**The uniaxial strain along z that brings WSe2 (P6_3/mmc) to the wanted band gap**

At what uniaxial strain along z does WSe2 (P6_3/mmc) reach a band gap of 0.55 eV, to within 0.01 eV? I run PBEsol calculations in the unnamed plane-wave code to answer that. Keep in mind that the setup allows -3, -2.4, -1.8, -1.2, -0.6 and 0 % and nothing else.

I start at 0 % and get 0.67 eV. The first run was made at an extreme of the available settings, and the value obtained was too high. Only the settings on one side therefore remain, and -1.8 % is taken next. It gives 0.57 eV.

A straight line through the last two results points to about -2.16 %. I run -2.4 %, the closest setting available, and it gives 0.54 eV. It falls within the tolerance, which ends the search after three runs.

For reference, this table collects every run from the text above, in the order in which I ran them.

| strain (%) | band gap (eV) |
|---|---|
| 0 | 0.67 |
| -1.8 | 0.57 |
| -2.4 | 0.54 |